Candidates among crystals that contain titanium for a required density

The task is to find, among 13 crystals that contain titanium, one whose density equals 8.5 g/cm³ within 0.2 g/cm³. Each candidate is calculated in turn with VASP at the r2SCAN level. Known values of the mean atomic mass are given for all candidates in the following table.

| candidate | structure | mean atomic mass (u) |
|---|---|---|
| Ti3Rh5 | Pbam | 82.3 |
| TiCrN2 | P4/mmm | 32.0 |
| TiNb2CN2 | Pm | 45.6 |
| TiAlAg | P6_3/mmc | 60.9 |
| KTiTlF6 | P3m1 | 45.0 |
| TiTaWN3 | Pm | 75.8 |
| HfTi2VO8 | C222 | 37.8 |
| KTi2BiO6 | P4/mmm | 44.0 |
| CaTi2PbO6 | I-42m | 43.9 |
| Ti2Al6CuPt3 | Cmmm | 75.5 |
| TiGeO4 | Pnc2 | 30.7 |
| TiRhAs | half-Heusler | 75.2 |
| Ti2Ga | P6_3/mmc | 55.2 |

In earlier results for crystals that contain titanium, the mean atomic mass and the density mostly rise together: a higher mean atomic mass is accompanied by a higher density. The choice of candidates follows this trend.

For KTi2BiO6, the first candidate, a density of 6.2 g/cm³ is calculated.

Too low a value calls for a higher mean atomic mass, and TiAlAg, with 60.9 u, is calculated next, yielding 6.1 g/cm³.

Contrary to the rule of thumb, the result for TiAlAg moved away from the target. The mean atomic mass is therefore not a sufficient guide, and the search is continued. As the value lies below the target, Ti3Rh5 is selected, having a higher mean atomic mass of 82.3 u. It gives 9.5 g/cm³.

A straight line through the last two results puts the target at a mean atomic mass of about 76.0 u. Of the candidates left, TiTaWN3 comes nearest, at 75.8 u. It gives 12.3 g/cm³.

The result for TiTaWN3 moved away from the target, contrary to the rule of thumb, so the mean atomic mass is evidently not the only factor. The search is continued. Since the result is too high, a lower mean atomic mass is required. The candidate TiRhAs (75.2 u) gives 7.4 g/cm³.

Since the result is too low, a higher mean atomic mass is required. The candidate Ti2Al6CuPt3 (75.5 u) gives 8.6 g/cm³.

This is the crystal that was sought, and the search ends after six runs.